**Biaxial strain in its plane needed for a target minimum direct gap in MoSe2 (single layer)**

Search over biaxial strain in its plane for MoSe2 (single layer). Goal: minimum direct gap = 2.637 eV within 0.020 eV. Runs: PBE0@PBE, GPAW 26.7.0. Structures relaxed beforehand with PBEsol. Runs are available only at 0, +1, +2 and +3 %.

Start at 0 %. Result: 2.890 eV. Result of the first run is above the target. That run already sat at the limit of the range, so the search can only move one way. +2 % gives 2.645 eV. This is within the tolerance around the target of 2.637 eV, so the search ends here after two runs.